## Tuning the electron affinity of GaAlN2 (P3m1) through the thickness of a film with (11-20) faces

We seek the thickness of a film with (11-20) faces at which GaAlN2 (P3m1) attains an electron affinity of 3.217 eV, within 0.020 eV, using HSE06@PBE calculations in GPAW. The geometries used here are those obtained from an earlier relaxation with PBE. Calculations are, however, available only at 4.8, 6.3, 7.9 and 9.5 Å, so the answer must be drawn from these settings alone.

The calculation at 7.9 Å returns 3.284 eV. As the value is above the target and the direction is not yet known, a second point is taken at 9.5 Å, giving 3.217 eV. The result lies within the tolerance, so no further runs are needed.